# Which of the crystals of space group R3m that contain sulfur has the wanted elastic constant C44

The target was an elastic constant C44 of 14 GPa, within 1 GPa, and the candidates were 15 crystals of space group R3m that contain sulfur. I calculated them one at a time with PBE+D3(BJ) in the unnamed plane-wave code.

Earlier calculations had given the mean nearest-neighbour distance for every candidate, listed below.

```
candidate,mean nearest-neighbour distance (Å)
In4SeS3,2.5665
ScSbTe2S,2.7927
Ga2In2Te3S,2.6516
Mo2TeSeS2,2.4808
BiSbSe2S,2.8105
ReSeS,2.4351
MoSeS,2.4438
In8TeSe6S,2.6465
ReTeS,2.4993
BiSbS3,2.7365
BiSbSeS2,2.7900
GaInSeS,2.5061
In4Se3S,2.6304
GaInS2,2.4421
MoTeS,2.5163
```

I relied on a trend seen in earlier results for crystals of space group R3m that contain sulfur: a larger mean nearest-neighbour distance mostly came with a higher elastic constant C44. The search began with BiSbSeS2, for which I got 25 GPa. Too high, so I moved to a smaller mean nearest-neighbour distance and tried In4SeS3, whose mean nearest-neighbour distance is 2.5665 Å. The result was 11 GPa. The last two points, on a straight line, pointed to a mean nearest-neighbour distance of about 2.6144 Å. Among the remaining crystals, In4Se3S with 2.6304 Å was closest. It gave 11 GPa. The result was below the target, so the next candidate needed a larger mean nearest-neighbour distance. I chose Ga2In2Te3S (2.6516 Å), which gave 13 GPa. With this crystal inside the tolerance, the search was complete after four runs.